Looking among 13 crystals that contain carbon for a density of 5.84 g/cm³ within 0.20 g/cm³. Density is calculated for one candidate at a time, with PBE in Quantum ESPRESSO 7.5. Each candidate with its known mean atomic mass:

```
candidate	mean atomic mass (u)
Si3PbC4 (P3m1)	42.4
Co2SeC (Pmn2_1)	52.2
Ti3Ta3C4N2 (P4mm)	63.5
Ta2NbC3 (P-6)	81.8
Ge3Pb3C2 (R3m)	107.9
VWCN (R3m)	65.2
Zr2Nb3C2N3 (I4mm)	52.7
ZrHf2C3 (Immm)	80.7
Zr2HfCN2 (C2)	66.8
LiAlC (P6_3/mmc)	15.3
ZrRuC (P-62m)	68.1
CrWMoC2 (R3m)	71.2
Ti5V2C2N5 (R3m)	31.1
```

In earlier results for crystals that contain carbon, the density is mostly higher when the mean atomic mass is higher. This is used to pick candidates. Beginning with Zr2HfCN2, the result is 9.02 g/cm³. This is too high, so a crystal with a lower mean atomic mass is taken next: Si3PbC4, whose mean atomic mass is 42.4 u. It gives 5.70 g/cm³. This crystal lies within tolerance of the target, and the search is complete.